**ZrVW (Imma): strain along [001] under uniaxial stress required for a target volume per atom**

The aim is the strain along [001] under uniaxial stress that brings the volume per atom of ZrVW (Imma) to 17.775 Å³, within 0.010 Å³. Calculations with PET-MAD-S 1.6 in UPET answer this. Runs exist for -1.2, 0, +1.2 and +2.4 % and for no other setting.

Starting at 0 %, the result is 17.630 Å³.

Because stretching a crystal usually gives it more volume, a value that is too low calls for +1.2 %. This gives 17.702 Å³.

A linear estimate from the last two runs puts the target at about +2.4 %. The nearest setting available is +2.4 %, which gives 17.780 Å³.

This meets the target within tolerance, which ends the search.